### Identifying a crystal with a prescribed density among crystals of three elements

To find a crystal among 10 crystals of three elements whose density equals 4.25 g/cm³ within 0.30 g/cm³, we calculated the density candidate by candidate using MACE-MPA-0 in MACE 0.3.16. The table below gives the known mean atomic mass for every candidate.

<table>
<tr><th>candidate</th><th>structure</th><th>mean atomic mass (u)</th></tr>
<tr><td>CrW3O12</td><td>Pmmm</td><td>49.72</td></tr>
<tr><td>Ti8Si5Ge3</td><td>Pm</td><td>46.33</td></tr>
<tr><td>Zr3Si2O10</td><td>C2/m</td><td>32.66</td></tr>
<tr><td>Si5CN8</td><td>R-3m</td><td>18.89</td></tr>
<tr><td>CoPtGe2</td><td>Pmn2_1</td><td>99.82</td></tr>
<tr><td>NbAl2Co</td><td>I-4m2</td><td>51.45</td></tr>
<tr><td>AgAuPb2</td><td>Heusler</td><td>179.81</td></tr>
<tr><td>NiCO3</td><td>R-3c</td><td>23.74</td></tr>
<tr><td>AlAg6Pb</td><td>Pmm2</td><td>110.18</td></tr>
<tr><td>CaMgH4</td><td>P2_1/m</td><td>11.40</td></tr>
</table>

Among crystals of three elements, earlier results indicate that a higher mean atomic mass is mostly accompanied by a higher density. This relation was used to select the next candidate. We began with Si5CN8, for which the calculation yields 3.80 g/cm³. The value falls short of the target, and we therefore selected NiCO3, whose mean atomic mass of 23.74 u is higher. Its calculation gives 4.30 g/cm³. This candidate is accordingly the crystal in question, which brought the search to an end.